Screening crystals that contain vanadium for a given formation energy

The aim is to find, among 14 crystals that contain vanadium, a crystal whose formation energy is -0.840 eV/atom to within 0.050 eV/atom. The formation energy was computed with PET-OMAD-S in UPET, one candidate at a time. Before the search, the mean atomic mass of each candidate was already available. It is listed below.

```
candidate,structure,mean atomic mass (u)
VW3CN3,Cm,82.1
Ta2VCN2,Pm,75.5
HfTaVC3,P-3m1,74.4
NbVMo2,P2/m,83.9
TiTaVC3,I4mm,52.6
VZn2Au,P4/mmm,94.7
V3Au,Cu3Au type,87.4
Ta3VW2C6,P-6,86.1
TaNbV4N6,Amm2,46.8
TiVSi4,Amm2,35.2
TaVMoP3,P-6,70.1
Zr3Ti2VC6,C2/m,41.0
TaVSi,P4/nmm,86.7
HfVN2,R-3m,64.4
```

Among crystals that contain vanadium, a higher mean atomic mass mostly goes with a higher formation energy, according to earlier results. This guides which candidate to try next.

A first calculation for TaNbV4N6 gives -1.280 eV/atom.

This is too low, so the next candidate should have a higher mean atomic mass. We chose HfVN2, with a mean atomic mass of 64.4 u, which gives -1.503 eV/atom.

The result for HfVN2 moved away from the target, against the rule of thumb, so the mean atomic mass is not all that matters here. The search continues nonetheless. Since the result is too low, we moved to a higher mean atomic mass and calculated VZn2Au (94.7 u), obtaining -0.066 eV/atom.

A straight line through the last two results puts the target at a mean atomic mass of about 78.4 u. Of the candidates left, Ta2VCN2 comes nearest (75.5 u), and it gives -0.862 eV/atom.

This crystal is the one we were looking for, and the search ends here.